This search examines 9 crystals of space group C2/m for a minimum direct gap of 0.7 eV, with a tolerance of 0.1 eV. Each candidate is calculated individually with LDA, using CP2K. The crystal structures used in these calculations had previously been relaxed with PBEsol.

The following table gives the known mean atomic mass for every candidate.

| candidate | mean atomic mass (u) |
|---|---|
| Sc3Al2InN6 | 32 |
| GeSn3O8 | 46 |
| Sc4InN5 | 36 |
| YAl4N5 | 27 |
| ScAlO3 | 24 |
| YSc2Al3N6 | 29 |
| Sc4GaInN6 | 37 |
| Sc3InN4 | 38 |
| CdPb5Te6 | 160 |

In earlier results for crystals of space group C2/m, the crystals with a higher mean atomic mass mostly have a smaller minimum direct gap. The search makes use of this.

For Sc4InN5, the first candidate, the minimum direct gap comes out as 1.3 eV.

This is too high, so a crystal with a higher mean atomic mass is taken next. The choice is Sc3InN4, with a mean atomic mass of 38 u, and it gives 0.9 eV.

Since the result is too high, the search moves to a higher mean atomic mass. The candidate GeSn3O8, whose mean atomic mass is 46 u, gives 0.7 eV.

It is thus the crystal that was sought, and the search ends here.